This search varies the biaxial strain in the (100) plane for Sc3InN4 (C2/m) until its density comes within 0.010 g/cm³ of 5.261 g/cm³. Each run uses PBE in VASP 6.6.1. Runs are possible only at -0.8, 0, +0.8 and +1.6 %.

A run at 0 % opens the search with 5.326 g/cm³.

The value so far is too high. Since stretching a crystal usually lowers its density, the next run uses +0.8 %. It gives 5.261 g/cm³. The result is close enough to the target of 5.261 g/cm³. The search stops here.